Finding a target ionisation energy among films with (10-11) faces

Which of 9 films with (10-11) faces has an ionisation energy of 3.7 eV, within 0.1 eV? I calculated the ionisation energy with PBE in GPAW 26.7.0, one candidate at a time. The crystal structures come from an earlier relaxation with PBEsol. Earlier calculations give the band gap of all candidates, as listed below.

```
candidate      crystal structure                     film  band gap (eV)
TeSe2(10-11)                   –  10 Å, Se at the surface            0.2
BaGe3(10-11)            P6_3/mmc                    3.8 Å            0.5
AlGaO3(10-11)                R-3                    8.1 Å            2.8
Ga2O3(10-11)                R-3c                    4.1 Å            2.3
GaInO3(10-11)                R-3                    8.6 Å            1.3
TeS2(10-11)                    –   10 Å, S at the surface            0.3
Ge(10-11)               P6_3/mmc          7.7 Å, H-capped            1.0
TiO2(10-11)               P6_222                    3.9 Å            2.6
SiSn(10-11)                 R-3m          7.1 Å, H-capped            0.2
```

Among films with (10-11) faces, earlier results show that those with a larger band gap mostly have a higher ionisation energy. I used this to guide the choice.

For the first candidate, Ge(10-11), the ionisation energy is 4.4 eV.

The result lies above the target, so the next candidate was BaGe3(10-11), with a smaller band gap of 0.5 eV. Its result is 3.7 eV.

This crystal is the one I was looking for.